## Finding the share of Rh replaced by Al at which ScRh3 (Cu3Au type) has the wanted shear modulus

We want to find the share of Rh replaced by Al at which the shear modulus of ScRh3 (Cu3Au type) comes to 61.83 GPa, to within 1.00 GPa, using PET-OMAD-S calculations in UPET. We can run the calculation at 0, 33.3, 83.3 and 100 %, but not at settings between these values.

Our first calculation was done at 33.3 %. It gives 77.69 GPa.

That is too high, and one run does not tell us which way to go, so we made a second run at 83.3 %. It gives 70.07 GPa.

The change went the right way but fell short. Moving on to 100 % gives 62.10 GPa.

The value is within the tolerance, and we stopped the search at this point, after three runs in total.